## Search among crystals that contain thallium for a given longitudinal speed of sound

Which of 10 crystals that contain thallium has a longitudinal speed of sound of 2.9 km/s, within 0.1 km/s? This was determined by calculating the longitudinal speed of sound of one candidate at a time in the unnamed code with PBEsol.

Earlier calculations provide volume per atom for all candidates, as summarised below.

\begin{tabular}{lr}
\hline
candidate & volume per atom (Å³) \\
\hline
ZnTlAsSe (R3m) & 26.46 \\
CsKTl2O2 (P-1) & 25.70 \\
TlCu7O4 (C2/m) & 14.12 \\
TlAg2I3 (Cmcm) & 34.84 \\
TlCuTe2 (I-42d) & 30.61 \\
ZnTlF3 (cubic perovskite) & 13.94 \\
Tl3SbSe3 (R3m) & 29.02 \\
GaTlTe2 (I4/mcm) & 29.48 \\
TlAgSe (Pnma) & 23.38 \\
Tl2BiSbTe4 (C2/m) & 33.08 \\
\hline
\end{tabular}

Since earlier results for crystals that contain thallium show that a lower longitudinal speed of sound is mostly found together with a larger volume per atom, the candidates were chosen accordingly. The first candidate is TlCuTe2, for which a longitudinal speed of sound of 3.1 km/s is obtained. This is too high, so a crystal with a larger volume per atom is taken next: Tl2BiSbTe4, with a volume per atom of 33.08 Å³. It gives 2.9 km/s. With the target of 2.9 km/s matched within tolerance, the search ends at this crystal after two runs.